Here we have 12 mercury-doped crystals, and we look for one with a substitution energy of 1.5 eV, within 0.3 eV. The substitution energy is calculated for one candidate at a time with PBEsol in VASP. From earlier calculations we already know the distance to the site's neighbours of each candidate. Here they are:

\begin{tabular}{lrrr}
\hline
candidate & crystal structure & defect & mean distance to neighbours (Å) \\
\hline
Cu3AsSe4 & I-42m & Hg-doped, cell of 32 atoms & 2.624 \\
AlNi4As3 & P-6m2 & Hg-doped, cell of 32 atoms & 2.550 \\
Al3Ru2 & I4/mmm & Hg-doped, cell of 25 atoms & 2.842 \\
SrCdPI & Pmm2 & Hg-doped, cell of 32 atoms & 2.417 \\
Al3InSb3As & R3m & Hg-doped, cell of 32 atoms & 2.741 \\
NaInSe2 & R-3m & Hg-doped, cell of 28 atoms & 2.812 \\
Ga2InCuO4 & P-6m2 & Hg-doped, cell of 32 atoms & 2.234 \\
Al2AsPO8 & I-4 & Hg-doped, cell of 24 atoms & 2.145 \\
ScAl2InN4 & R3m & Hg-doped, cell of 32 atoms & 2.364 \\
MgZnCd4S6 & P3m1 & Hg-doped, cell of 48 atoms & 2.530 \\
AlCuSi2O6 & C2/c & Hg-doped, cell of 40 atoms & 2.296 \\
Cd4TeSe2S & P3m1 & Hg-doped, cell of 32 atoms & 2.638 \\
\hline
\end{tabular}

Earlier results for mercury-doped crystals show that those with a larger distance to the site's neighbours mostly have a lower substitution energy. We use this to guide our choice.

Our first candidate, Hg-doped Ga2InCuO4, gives 5.7 eV. The value is above the target. We move to a larger distance to the site's neighbours and pick Hg-doped AlNi4As3, with 2.550 Å, which gives 1.6 eV. That is the crystal we wanted. The search ends here.